# The strain along [001] under uniaxial stress needed for a set Fermi velocity of LiZr2Hf (Pmm2)

Search over strain along [001] under uniaxial stress for LiZr2Hf (Pmm2), target Fermi velocity 2.481 ×10⁵ m/s within 0.005 ×10⁵ m/s, using PBEsol in GPAW. Choice of setting is restricted to -1.5, -0.75, 0, +0.75 and +1.5 %.

Run 1, at 0 %, gives 2.442 ×10⁵ m/s.

Below target, direction unknown. Second run at −1.5 %: 2.383 ×10⁵ m/s.

A straight line through the last two results points to about +0.99 %. +0.75 % is the nearest setting and gives 2.468 ×10⁵ m/s.

Moving further the same way, to +1.5 %: 2.484 ×10⁵ m/s.

This is within tolerance, and the search ends after four runs.

For exactly 2.481 ×10⁵ m/s, interpolation between runs gives about +1.359 %.